Screening crystals of space group I-4 for a chosen band gap

Here the question was which of 11 crystals of space group I-4 reaches a band gap of 5.6 eV, to within 0.1 eV. The candidates were done one after another with r2SCAN in the unnamed plane-wave code.

The table below lists the mean nearest-neighbour distance for each candidate, as known from earlier calculations.

| candidate | mean nearest-neighbour distance (Å) |
|---|---|
| LaLuNb2S8 | 2.392 |
| Al2CuAuS4 | 2.299 |
| SiGeO4 | 1.640 |
| SrHfTiPbO6 | 2.112 |
| Si2Ge4SnPb | 2.478 |
| Mg2VGaP4 | 2.348 |
| GeSnSe4 | 2.397 |
| ZnCdSi2As4 | 2.409 |
| MgAg2GeSe4 | 2.473 |
| Be2GeSnAs4 | 2.328 |
| Mg2SiSnN4 | 1.882 |

For crystals of space group I-4, earlier results suggest a trend: the mean nearest-neighbour distance and the band gap tend to move in opposite directions, so those with a larger mean nearest-neighbour distance mostly have a smaller band gap. This guides which one to pick.

Starting with MgAg2GeSe4, the calculated band gap is 1.0 eV. The result is below the target. I therefore moved to a crystal with a smaller mean nearest-neighbour distance, namely SiGeO4 (1.640 Å), which gives 5.6 eV. That is close enough to 5.6 eV, so the search stops with this crystal.